At what strain along [100] under uniaxial stress does AlIn3Sb3As (Pmmm) have a mean nearest-neighbour distance of 2.8813 Å, within 0.0006 Å? SevenNet-0 runs in SevenNet are used to find out. At -0.8, 0, +0.8 and +1.6 % a run is possible, and at no other setting.

Starting at 0 % yields 2.8735 Å. Current value: too low. It is known that stretching a crystal usually moves its atoms apart. Accordingly, +1.6 % comes next and gives 2.8817 Å. That is within the tolerance of the target, so the search ends. Between the runs, exactly 2.8813 Å would fall near +1.522 %.